Biaxial strain in the (001) plane that gives Nb2O5 (Pbam) the wanted volume per atom

The workflow varies the biaxial strain in the (001) plane for Nb2O5 (Pbam). It stops when the calculated volume per atom is within 0.06 Å³ of 16.55 Å³. All runs use r2SCAN in the unnamed code. Runs are possible only at the following settings: -1.5, -0.75, 0, +0.75 and +1.5 %.

The search starts at 0 %. The result is 17.19 Å³. The current value is too high. It is known that stretching a crystal usually gives it more volume. The search therefore moves to -1.5 %, which gives 16.59 Å³. The result is close enough to the target. The search finishes after two runs.